Which share of S replaced by O gives AlAgS2 (I-42d) the wanted mean nearest-neighbour distance

We look for the share of S replaced by O that brings the mean nearest-neighbour distance of AlAgS2 (I-42d) to 1.95 Å (tolerance 0.01 Å), calculating with HSE06 in VASP. The calculations can be run at 0, 25, 75 and 100 % and at no other settings.

Starting at 75 %, the result is 1.99 Å. The result lies above the target. To find the direction, a second run at 25 % follows, giving 2.11 Å. A straight line through the two latest runs hits the target near 92 %, so the next run is at 100 %. It gives 1.92 Å. The search ends without a match. The target of 1.95 Å falls between the results of the neighbouring settings 75 % and 100 %, and both miss it by more than the tolerance. 100 % comes closest, at 1.92 Å. Linear interpolation puts the target near 89 %.